Which of 11 crystals that contain beryllium has an elastic constant C13 of 8.9 GPa within 1.0 GPa? Elastic constant C13 is calculated one candidate at a time with PBEsol in GPAW. Each candidate's volume per atom is already known from earlier calculations:

```json
[
  {"candidate": "Be4Te3Se (P-4m2)", "volume per atom (Å³)": 20.8},
  {"candidate": "BeCuS2 (P-4m2)", "volume per atom (Å³)": 15.5},
  {"candidate": "Be2SiGeP4 (I-4)", "volume per atom (Å³)": 17.0},
  {"candidate": "ZnBeS2 (P-4m2)", "volume per atom (Å³)": 16.6},
  {"candidate": "Zn2BeSeS2 (P3m1)", "volume per atom (Å³)": 18.5},
  {"candidate": "BeGeAsP (R3m)", "volume per atom (Å³)": 18.5},
  {"candidate": "K2Be2SbAs (P-6m2)", "volume per atom (Å³)": 24.6},
  {"candidate": "Be2GaCuS4 (I-42m)", "volume per atom (Å³)": 16.4},
  {"candidate": "BeCdSi2As4 (I-4)", "volume per atom (Å³)": 21.2},
  {"candidate": "ZnBeGeSnP4 (I-4)", "volume per atom (Å³)": 19.8},
  {"candidate": "BeHgS2 (R3m)", "volume per atom (Å³)": 19.3}
]
```

Earlier results for crystals that contain beryllium show that a larger volume per atom mostly goes with a lower elastic constant C13. This guides the choice of candidates.

Candidate 1 is ZnBeGeSnP4, with an elastic constant C13 of 57.5 GPa. The value is above the target, so the next candidate has a larger volume per atom. This is K2Be2SbAs (24.6 Å³), which gives 8.3 GPa. Match found after two runs: this crystal meets 8.9 GPa within tolerance.